Target: a density of 12.067 g/cm³ for Fe2NiPt (Cmmm), within 0.020 g/cm³, set by biaxial strain in the (010) plane. Runs use MACE-MPA-0 in MACE. Calculations are available only at -3, -2, -1 and 0 %.

A first run at 0 % yields 11.753 g/cm³. Because stretching a crystal usually lowers its density, a value that is too low calls for a move to −1 %. That setting gives 11.844 g/cm³.

A linear estimate from the last two runs puts the target near −3.5 %. The closest setting available is −3 %, which gives 12.072 g/cm³. The target 12.067 g/cm³ is met within the tolerance, which ends the search after three runs.